For Al3AsP2 (P3m1), the band gap should come to 1.55 eV, within 0.03 eV, and the task is to find the biaxial strain in the (0001) plane that does this. Calculations are made with mBJ in VASP. The crystal structures had been relaxed with PBEsol before these calculations. The setup allows runs at -3.6, -2.4, -1.2 and 0 %, with no settings in between or beyond these.

At 0 % the result is 2.08 eV. The value from the first run, taken at an end of the range, was too high. The settings left to try all lie on the same side of it. Of these, -2.4 % is next, with a result of 1.78 eV. Linearly, the last two runs point to about -4.2 %. The run at -3.6 %, as close as the settings allow, gives 1.57 eV. The result is within the tolerance, so no further runs are needed. The search took three runs in total.